We search for the biaxial strain in the (0001) plane at which the minimum direct gap of CsNaF2 (R-3m) reaches 5.426 eV within 0.005 eV, using PBE calculations in VASP. The available settings are limited to 0, +0.5, +1 and +1.5 %.

A first run at 0 % gives a value of 5.460 eV. Since the first run starts from the edge of the range and gives too high a value, the search can only move one way. The run with +0.5 % follows and gives 5.429 eV. The result meets the target of 5.426 eV within the tolerance, so the search stops after two runs.